### CsLi3S2 (P-3m1): search over share of Li replaced by Au for a target formation energy

The question was at which share of Li replaced by Au the formation energy of CsLi3S2 (P-3m1) came to -1.05 eV/atom, within 0.03 eV/atom. This was answered by PET-OMat-S calculations in UPET 0.3.1. Only the settings 0, 33.3, 66.7 and 100 % were available for runs.

A first calculation at 100 % gave -0.54 eV/atom.

The result of the first run, made at an end of the range of settings, was too high. That left only the settings on one side. 33.3 % was tried next and gave -0.95 eV/atom.

The last step went the right way but not far enough, so the next run was at 0 %, further on. It gave -1.04 eV/atom.

That met the target within the tolerance. The search was closed after three runs.